**A wanted band gap for MgTe2 (Pa-3) by adjusting the biaxial strain in the (111) plane**

The question is which biaxial strain in the (111) plane gives MgTe2 (Pa-3) a band gap of 1.087 eV, with a tolerance of 0.005 eV. PBEsol calculations in FLEUR settle it. Before these calculations, all structures had been relaxed with PBE. The available settings are -1.5, -0.75, 0, +0.75 and +1.5 %. No other setting can be run.

The first run, at 0 %, gives 1.067 eV.

Since the result is too low and a single run says nothing about direction, −0.75 % is tried next. The result is 1.045 eV.

A linear estimate puts the target at roughly +0.68 %, so the next run is at +0.75 %, the closest setting. It gives 1.088 eV.

This is within the tolerance. The search is complete after three runs.